**Finding the pressure that gives BiFeO3 (R3c) the wanted band gap**

Which pressure gives BiFeO3 (R3c) a band gap of 1.80 eV, within 0.01 eV? Calculations with r2SCAN in the unnamed plane-wave code settle this. The workflow accepts only 0, 2.5, 5, 7.5 and 10 GPa as settings, so the answer has to come from this list.

We begin with 0 GPa, which gives 1.94 eV. We begin at the edge of the range and get a value that is too high. This leaves one direction open, so we continue with 2.5 GPa and obtain 1.90 eV. We keep going the same way and try 5 GPa, which gives 1.86 eV. The last step goes the right way but not far enough, so we continue to 7.5 GPa. It gives 1.80 eV. That is within the tolerance, so no further runs are needed.